Minimum direct gap of Al4GaIn3O12 (R3) as a function of pressure

Calculations with r2SCAN+rVV10 in VASP 6.6.1 determine the pressure at which the minimum direct gap of Al4GaIn3O12 (R3) comes to 3.639 eV, within 0.020 eV. All calculations use crystal structures relaxed previously with PBEsol. The available settings are limited to 0, 5, 10 and 20 GPa.

The search starts at 0 GPa, which gives 3.413 eV. Run one, at the end of the available range, fell short of the target. This left settings on a single side only. The next choice was 5 GPa, with a result of 3.537 eV. A linear estimate from the last two results puts the target near 9.1 GPa. The closest setting is 10 GPa, which gives 3.643 eV. This is within the tolerance. The search ends after three runs.

The complete sequence of runs is given in the following table.

```
pressure (GPa)  minimum direct gap (eV)
0                                 3.413
5                                 3.537
10                                3.643
```